**Search over pressure for a chosen maximum zone-centre phonon frequency without LO shift of PtS (P4_2/mmc)**

For PtS (P4_2/mmc) I look for the pressure that brings the maximum zone-centre phonon frequency without LO shift to 513.26 cm⁻¹, give or take 2.00 cm⁻¹, using PBEsol in VASP. The settings available to me are 0, 2.5, 5, 7.5 and 10 GPa, and no others.

First run at 0 GPa: 475.27 cm⁻¹. The first run already sat at an end of the available settings and gave a value that is too low. Only one direction is left to try. I took 2.5 GPa, which gives 485.88 cm⁻¹.

Taking the last two points as a straight line puts the target at roughly 9.0 GPa, so I go to 10 GPa, the nearest setting. It gives 513.98 cm⁻¹. This is close enough to 513.26 cm⁻¹, and the search ends.